A search is made among 11 crystals of three elements for an effective electron mass of 0.31 mₑ, within 0.01 mₑ. One candidate at a time is calculated, with r2SCAN+D3(BJ) in GPAW. Relaxation of the structures was done earlier, with PBE+D3(BJ), a different method.

Values of band gap from earlier calculations are given for each candidate in the table below.

| candidate | structure | band gap (eV) |
|---|---|---|
| BiClO | P4/nmm | 3.0 |
| ZnSiN2 | R3m | 1.1 |
| HgPbS2 | R3m | 0.7 |
| Al2PN | P-6m2 | 0.8 |
| MgPbO2 | P4mm | 1.9 |
| Ga7InSe8 | P3m1 | 1.1 |
| Sn3SeS5 | P3m1 | 1.1 |
| LiInO2 | P4/nmm | 1.7 |
| GeSn3O8 | P2/m | 2.4 |
| CdHgCl4 | P-4m2 | 2.4 |
| CuAgCl2 | P-4m2 | 0.9 |

Previous results for crystals of three elements indicate that a larger band gap mostly comes with a larger effective electron mass. Candidates were chosen with this in mind. First candidate: BiClO. Result: 0.37 mₑ. To bring the result down, GeSn3O8 is calculated next, with a smaller band gap of 2.4 eV. It gives 0.30 mₑ. With this, a crystal matching the target of 0.31 mₑ is identified. The search ends here.